Among 11 crystals of space group P-4m2 that contain arsenic, one with a lattice parameter a of 4.1084 Å (tolerance 0.0200 Å) is sought. Each candidate is calculated in turn with PBE+D3 in CP2K 2026.2. The mean atomic mass, already known, is listed for each candidate:

| candidate | mean atomic mass (u) |
|---|---|
| In2SbAs | 106.6 |
| AlGaIn2As4 | 78.3 |
| AlGa2InAs4 | 72.6 |
| Mg2CdAsP | 53.4 |
| Mg2CdAs2 | 62.2 |
| GaIn3Sb2As2 | 100.9 |
| In2AsP | 83.9 |
| Ga2SbAs | 84.0 |
| Ga2AsP | 61.3 |
| GaInAs2 | 83.6 |
| Al2SbAs | 62.7 |

The choice is guided by earlier results for crystals of space group P-4m2 that contain arsenic: a higher mean atomic mass mostly means a larger lattice parameter a. Start with Ga2AsP: 3.9586 Å. Too low. Next is AlGa2InAs4, whose mean atomic mass is higher (72.6 u). Result: 4.1142 Å. This crystal is therefore the answer, found after two runs.